Goal: among 9 crystals of space group P4/nmm, find one with a basal-plane product of resistivity and mean free path of 9.675 ×10⁻¹⁶ Ω m² within 0.300 ×10⁻¹⁶ Ω m². The basal-plane product of resistivity and mean free path is computed with PBE in VASP 6.6.1 for one candidate after another.

Earlier calculations give the Fermi velocity for each candidate, as follows.

| candidate | mean Fermi velocity (×10⁵ m/s) |
|---|---|
| TiCd | 3.56 |
| HfCd | 4.52 |
| NiPd | 2.66 |
| ZrAg | 4.82 |
| TaRe | 3.64 |
| ZrCd | 4.01 |
| NiPt | 2.79 |
| CoCu | 3.49 |
| TaPd | 4.47 |

For crystals of space group P4/nmm, earlier results link a higher Fermi velocity to a larger basal-plane product of resistivity and mean free path in most cases. That guided which candidate I took.

First run: NiPd, giving 6.416 ×10⁻¹⁶ Ω m².

Below the target, so next comes CoCu, whose Fermi velocity is higher at 3.49 ×10⁵ m/s. It gives 6.217 ×10⁻¹⁶ Ω m².

With CoCu the result moved away from the target. So Fermi velocity alone does not settle it, and I continue. Since the result is below the target, I picked a crystal with a higher Fermi velocity: TaPd, at 4.47 ×10⁵ m/s. It gives 9.973 ×10⁻¹⁶ Ω m².

The result meets the target value 9.675 ×10⁻¹⁶ Ω m², so this is the crystal I was looking for.